# Search over biaxial strain in the (11-20) plane for the minimum direct gap of AlGaO3 (R3c)

Looking for the biaxial strain in the (11-20) plane that gives AlGaO3 (R3c) a minimum direct gap of 4.165 eV (within 0.030 eV). Using PBEsol in VASP. We can compute at -2, -1, 0, +1 and +2 % and at no other settings.

First run at 0 %: 3.973 eV.

Under the target. A second setting is needed, +2 %. Result is 3.648 eV.

From a straight line through the last two results: about −1.2 %. Nearest setting, −1 %, gives 4.083 eV.

By a straight line through the last two points, the target lies at about −1.6 %. The run at −2 %, the closest setting available, gives 4.160 eV.

This is within the tolerance of the target. The search ends.

The runs above, listed in order:

```
strain (%)	minimum direct gap (eV)
0	3.973
2	3.648
-1	4.083
-2	4.160
```